# Searching crystals that contain oxygen for a given density

I look among 14 crystals that contain oxygen for one with a density of 5.72 g/cm³, within 0.10 g/cm³. Each candidate is calculated separately with PBEsol in VASP 6.6.1.

The mean atomic mass is known for all candidates. The table below shows it.

```
candidate	structure	mean atomic mass (u)
KNbO3	Pm	36.00
ZrTiO4	Pmma	33.85
PbGeO3	C2/m	65.57
SrSn2O3	P2_1/m	62.17
La2MgSnO6	P4/mmm	51.68
MgNbVO6	Cm	29.35
TiTa2NbO8	Immm	52.56
HfO2	I4_1/amd	70.16
La4AlCuO8	C2/m	55.30
MgHfO3	C2/m	50.16
MgSnO3	R32	38.20
V2O5	Pmmn	25.98
KScNb2O6	P4/mmm	36.59
AlInCd2O5	P6_3/mmc	49.62
```

For crystals that contain oxygen, a higher mean atomic mass has mostly gone with a higher density in earlier results, and this guides my choice.

1. I begin the search with ZrTiO4 and obtain 4.40 g/cm³.
2. The result is below the target. I therefore choose MgHfO3, with a higher mean atomic mass of 50.16 u, and get 6.75 g/cm³.
3. From a linear estimate through the last two results, I expect the target near a mean atomic mass of 43.01 u. The closest remaining candidate is MgSnO3, at 38.20 u. It yields 5.61 g/cm³.
4. This is too low, so I take a crystal with a higher mean atomic mass next: AlInCd2O5, whose mean atomic mass is 49.62 u. It gives 6.04 g/cm³.

After four runs, I have not found the crystal I am looking for. The results so far and the rule that guided the search put its mean atomic mass between 38.20 u and 49.62 u, but none of the candidates I have not yet tried falls in that range. The closest result was for MgSnO3, at 5.61 g/cm³.